We search 10 crystals that contain antimony for one whose band gap equals 0.51 eV within 0.10 eV. Each candidate requires a calculation with vdW-DF-cx, carried out in VASP 6.6.1. All structures were first relaxed with PBEsol, and the calculations were then performed on them. The candidates and their known mean atomic mass are as follows.

| candidate | structure | mean atomic mass (u) |
|---|---|---|
| Ge2Sb2Te5 | Cm | 114.1 |
| GaAlSb2 | Cm | 85.1 |
| Al3GaSbAs3 | Ima2 | 62.1 |
| Ga3Sb2As | Cmc2_1 | 87.9 |
| CuAgSi4Sb6 | Cm | 84.5 |
| CaPbSb4O12 | P-31m | 51.5 |
| Ga3SbAsP | Cm | 72.8 |
| GeSb2Te3Se | Imm2 | 111.1 |
| La2TaSbO8 | Cm | 59.0 |
| Ga3SbAs2 | P3m1 | 80.1 |

Among crystals that contain antimony, a higher mean atomic mass has mostly been found together with a smaller band gap in earlier results. The search makes use of this.

We begin with Ga3SbAsP, which gives 0.19 eV.

The result falls short of the target. The next candidate therefore has a lower mean atomic mass: Al3GaSbAs3 (62.1 u), which gives 0.50 eV.

Since this is within the tolerance, this crystal is the one that was looked for.